### Screening of crystals of space group C2/m for a target longitudinal speed of sound

The question was which of 10 crystals of space group C2/m would reach a longitudinal speed of sound of 3.94 km/s, to within 0.10 km/s. To answer it, the longitudinal speed of sound was calculated for one candidate after another with PET-MAD-S 1.6, using UPET.

For each candidate, the mean nearest-neighbour distance was known from earlier calculations. The values were as follows.

```
candidate      mean nearest-neighbour distance (Å)
Zr5TiN6                                     2.2439
Ta3NbC2                                     2.1921
Nb2Mo3                                      2.7557
Li3Os4Si3                                   2.4181
Hf2Ta3C5                                    2.2424
Zr4Hf2CN5                                   2.2791
Sc2AlGa3In2N8                               2.1374
InCuTe2                                     2.8500
SrW2O6                                      1.9698
CuSbS2                                      2.5496
```

Earlier results showed a trend for crystals of space group C2/m: those with a larger mean nearest-neighbour distance mostly had a lower longitudinal speed of sound. This guided which candidate was tried.

The search began with Li3Os4Si3. Its longitudinal speed of sound came out as 4.89 km/s. This was too high, so a crystal with a larger mean nearest-neighbour distance was chosen next: CuSbS2, whose mean nearest-neighbour distance was 2.5496 Å. It gave 4.01 km/s. Since this was close enough to 3.94 km/s, this crystal was the one looked for and the search ended after two runs.